To establish the strain along [1-100] under uniaxial stress that gives HfSeS (P3m1) a transverse strain of -0.12 %, within 0.03 %, a series of LDA calculations is run in GPAW 26.7.0. Calculations are available only at -1.5, -0.75, +0.75 and +1.5 %.

At -1.5 %, the starting point, the calculation gives 0.26 %. Because a crystal that is stretched in one direction usually shrinks across it, a value that is too high points to -0.75 % as the next setting. This run gives 0.13 %.

A linear estimate from the last two runs places the target at about +0.69 %. The run is made at +0.75 %, the nearest available setting, and gives -0.13 %. This meets the target of -0.12 %. The search ends at +0.75 %, with -0.13 %, after three runs.